We have been determining, by calculation with LDA in VASP, which pressure gives BaTiV2O8 (I-4m2) a volume per atom of 12.65 Å³ to within 0.05 Å³. Our runs are restricted to 0, 1.5, 3 and 6 GPa, which means any answer must come from among these points.

We began at 0 GPa and obtained 13.03 Å³. The value obtained so far was too high, and since pressure lowers the volume per atom, the search moved to 3 GPa, which gave 12.74 Å³. That step was in the right direction but fell short, and going on to 6 GPa gave 12.49 Å³. The settings 3 GPa and 6 GPa are neighbours, and the target of 12.65 Å³ lies between their results, yet both miss it by more than the tolerance allows. The closest result came from 3 GPa, at 12.74 Å³, and a linear interpolation suggests the target would be reached at about 4.1 GPa.